Choosing the thickness of a film with (10-10) faces that gives Ca2HN (P-3m1) its target ionisation energy

We seek the thickness of a film with (10-10) faces at which Ca2HN (P-3m1) has an ionisation energy of 3.6 eV (tolerance 0.1 eV). The ionisation energy is calculated with PBEsol, using Quantum ESPRESSO 7.5. Only 6, 9, 12 and 15 Å may be used as settings for the runs.

Run 1 at 12 Å: 2.1 eV.

Since the result falls short of the target and one run gives no direction, we next try 15 Å and obtain 2.0 eV.

The last step went the wrong way, so we go to 9 Å, on the other side. It gives 2.6 eV.

Continuing in the same direction, at 6 Å the result is 3.6 eV.

This falls within the tolerance, which ends the search.

The table below lists every run described above, in the order in which it was carried out.

```
thickness (Å)  ionisation energy (eV)
12                                2.1
15                                2.0
9                                 2.6
6                                 3.6
```